NaCl (rock salt) and the pressure needed for a target minimum direct gap

At which pressure does the minimum direct gap of NaCl (rock salt) reach 8.58 eV, within 0.02 eV? Calculations with G0W0@PBE in ABINIT answer this. All calculations start from crystal structures that r2SCAN has already relaxed. Only the settings 0, 1, 2, 3 and 4 GPa are available for calculation.

The first run, at 0 GPa, gives 8.14 eV.
No setting lies past the first one, and that first run gives a value that is too low. The search therefore turns to the remaining side and tries 2 GPa, which produces 8.40 eV.
A linear estimate from the last two results points to about 3.4 GPa. We run the closest setting, 3 GPa, and get 8.48 eV.
Drawing a straight line through the two latest points puts the target near 4.2 GPa. At 4 GPa, the nearest setting we can use, the value is 8.58 eV.
That is within the tolerance, so the search stops here.